## Finding the share of Se replaced by S at which Pb2TeSe (P4/mmm) has the desired volume per atom

This search concerns Pb2TeSe (P4/mmm): which share of Se replaced by S brings its volume per atom to 30.46 Å³, within 0.06 Å³? Each run is a calculation with PBEsol in the unnamed code. Runs can be carried out at the following settings only: 0, 25, 50, 75 and 100 %.

The search begins at 25 %, with a result of 30.73 Å³. Since the result lies above the target and the direction is not yet known, a second run is made at 0 %, giving 31.03 Å³.

From a straight line through the last two points, about 47 % is expected to meet the target. The nearest setting is 50 %, and it gives 30.46 Å³. This meets the target: at 50 %, the value is 30.46 Å³. In all, three runs were made.

All runs described above are listed below in the order in which they were made.

```
share replaced (%)  volume per atom (Å³)
25                                 30.73
0                                  31.03
50                                 30.46
```